Finding a crystal with a given surface energy among films with (110) faces

The search covers 10 films with (110) faces. The goal is a surface energy within 0.09 J/m² of 2.71 J/m², computed with PBEsol in VASP for one candidate after another. Each candidate's mean nearest-neighbour distance is already available from earlier calculations, as shown here.

| candidate | crystal structure | film | mean nearest-neighbour distance (Å) |
|---|---|---|---|
| MnCoB4(110) | Pmm2 | 7.1 Å | 1.81 |
| MgIr2Si(110) | Heusler | 8.4 Å | 2.53 |
| NbTe4(110) | P4/mcc | 13.8 Å | 2.83 |
| SnSe(110) | rock salt | 4.2 Å | 2.75 |
| HfSnO4(110) | I4_1md | 7.2 Å | 2.00 |
| MgO(110) | rock salt | 8.9 Å | 2.03 |
| Ta4SeS(110) | P4mm | 4.7 Å | 2.57 |
| MgZrGaRu(110) | F-43m | 6.8 Å | 2.70 |
| GaFe3(110) | Fm-3m | 4.0 Å | 2.39 |
| AlN(110) | zinc blende | 13.9 Å | 1.86 |

Earlier calculations on films with (110) faces show mean nearest-neighbour distances and surface energies mostly moving in opposite directions: a larger mean nearest-neighbour distance tends to come with a lower surface energy. The search relies on this.

1. MgIr2Si(110) is calculated first and gives 1.58 J/m².
2. To raise the value, the next choice has a smaller mean nearest-neighbour distance: MgO(110), with 2.03 Å, giving 2.35 J/m².
3. Since the value falls short of the target, we pick AlN(110), with a smaller mean nearest-neighbour distance of 1.86 Å. Its result is 2.44 J/m².
4. This is too low, so the next candidate has a smaller mean nearest-neighbour distance: MnCoB4(110), at 1.81 Å. It gives 2.66 J/m².

This crystal is the match, and the search concludes.